The goal is a volume per atom of 11.731 Å³ for NbAl2Ni9 (P4/mmm), give or take 0.005 Å³. The question is what strain along [100] under uniaxial stress gets there. We use optB88-vdW calculations in SIESTA to find out. Runs were possible at a fixed set of settings only. These were -1.5, -0.75, 0, +0.75 and +1.5 %.

We start at 0 %. The result is 11.710 Å³. The search tries +1.5 % next and gets 11.765 Å³. The reason for this choice is simple. The value was too low, and stretching a crystal usually gives it more volume. A linear estimate from the last two results points to about +0.57 %. We run the closest setting, +0.75 %, and get 11.734 Å³. This is close enough to the target of 11.731 Å³. The search stops after three runs.